Finding a target mean nearest-neighbour distance among crystals that contain strontium

We look for a mean nearest-neighbour distance of 2.1263 Å, within 0.0200 Å, among 14 crystals that contain strontium. Each candidate is calculated separately. The method is SevenNet-0+D3(BJ), the program SevenNet 0.13.0.

We start from the mean atomic mass, which is known for all candidates:

| candidate | structure | mean atomic mass (u) |
|---|---|---|
| SrZr2Nb2Pb2O12 | R-3m | 55.91 |
| BaSrTi2O6 | I4mm | 41.67 |
| BaSrHf2O6 | Amm2 | 67.79 |
| SrTiO3 | I4/mcm | 36.70 |
| Sr2HN | R-3m | 47.56 |
| SrHfTiPbO6 | I-4 | 61.72 |
| Sr4ZrSn3O12 | P4/m | 49.49 |
| SrHf2PbO6 | Imm2 | 74.78 |
| BaSrF4 | P4/mmm | 50.16 |
| SrTiO3 | Amm2 | 36.70 |
| Sr2ZrPbO6 | Pmm2 | 56.97 |
| BaSrTi2O6 | Amm2 | 41.67 |
| Ba2SrZr2Nb2O12 | R-3m | 48.55 |
| Sr4ZrTi3O12 | Im-3m | 38.86 |

Among crystals that contain strontium, a higher mean atomic mass mostly goes with a larger mean nearest-neighbour distance. Earlier results show this. It guides our choice.

We begin with BaSrHf2O6 and obtain 2.2371 Å.

The result is too high. A crystal with a lower mean atomic mass should help. We choose Sr2ZrPbO6, at 56.97 u, and get 2.1965 Å.

Linear estimate puts the mean atomic mass at about 38.26 u, so Sr4ZrTi3O12 (38.86 u) is next. It gives 2.1294 Å.

So this is the crystal we were looking for.